A target maximum zone-centre phonon frequency without LO shift among crystals that contain zirconium

Among 12 crystals that contain zirconium, the aim is to find one whose maximum zone-centre phonon frequency without LO shift equals 614 cm⁻¹ to within 30 cm⁻¹. Candidates are calculated one after another with LDA in CP2K.

The mean nearest-neighbour distance of the candidates, as obtained in earlier calculations, is summarised in the following table.

```
candidate  structure  mean nearest-neighbour distance (Å)
ZrTe       NiAs type                                2.886
ZrP        rock salt                                2.599
ZrSiC2           R3m                                1.954
ZrGeO4         I-4m2                                1.909
ZrTiGe2O6     P4/mmm                                2.078
ZrSb       rock salt                                2.869
ZrSi2Ge2C       Imm2                                2.084
ZrTiS4         P-3m1                                2.460
ZrTiN         Pmn2_1                                2.113
Zr2TiSnS8       P2/m                                2.483
ZrC        rock salt                                2.317
ZrAlB4          Pmmm                                1.963
```

Among crystals that contain zirconium, a larger mean nearest-neighbour distance mostly goes with a smaller value of maximum zone-centre phonon frequency without LO shift, according to earlier results. The search makes use of this.

Starting with ZrTiS4, the maximum zone-centre phonon frequency without LO shift is found to be 376 cm⁻¹. To raise the value, the next candidate is ZrTiN, with a smaller mean nearest-neighbour distance of 2.113 Å. Its result is 605 cm⁻¹. This is the crystal that was looked for, and the search ends.